The task was to find which of 10 crystals that contain carbon had a band gap of 6.1 eV, within 0.3 eV. The band gap was calculated with G0W0@PBE in VASP for one candidate at a time. The calculations started from crystal structures that had been relaxed with PBEsol. Before the search, the mean atomic mass of every candidate was already known. The values are listed here.

```
candidate    structure  mean atomic mass (u)
GePbC2           P-4m2                 75.96
CaCdC2O6           R-3                 27.25
Al2CO            P-6m2                 20.49
AlInCO          P6_3mc                 42.45
SiPbC2           P-4m2                 64.83
Si3SnC4           P3m1                 31.38
ZrC        zinc blende                 51.62
NaCNO              R3m                 16.25
KCNO               R3m                 20.28
CdCO3             R-3c                 34.48
```

For crystals that contain carbon, earlier results had shown that the mean atomic mass and the band gap mostly moved in opposite directions, with a higher mean atomic mass giving a smaller band gap. We relied on this when choosing.

The calculation for the first candidate, NaCNO, gave 7.6 eV. Since the value was too high, the next candidate had a higher mean atomic mass. This was CaCdC2O6, with a mean atomic mass of 27.25 u, and it gave 6.0 eV. This crystal met the requirement, and no further candidates were checked.